I want the thickness of a film with (110) faces that brings the minimum direct gap of SrCaPCl (P4/mmm) to 1.050 eV, within 0.030 eV, and I find it through revPBE+D3(BJ) calculations in CP2K 2026.2. The geometries come from a prior relaxation carried out with r2SCAN. Only the following settings can be used for a run: 6.1, 9.1, 12.1 and 15.2 Å.

My first run is at 15.2 Å and gives 0.959 eV. Because the first run, at the end of the range, gave a value that was too low, I could only move in one direction. I chose 9.1 Å and obtained 1.179 eV. The target is between what 9.1 Å and 15.2 Å gave, so I go to 12.1 Å in between and get 1.069 eV. With that, the target is met and no further runs are needed.